At which strain along a shortest lattice vector under uniaxial stress does GeSe (single layer) reach an ionisation energy of 4.636 eV, within 0.007 eV? We answer that by running PBE calculations in GPAW. The runs are limited to 0, +0.75, +1.5 and +2.25 %, with nothing in between.

We start at 0 % and get 4.497 eV. Here the first run already used the outermost setting and landed too low. With only one side left to try, we take +1.5 %, and the result is 4.586 eV.

If you draw a straight line through the last two points, it reaches the target near +2.34 %. So we go to +2.25 %, the closest available, and get 4.635 eV. That's within the tolerance of the target, so we can stop here.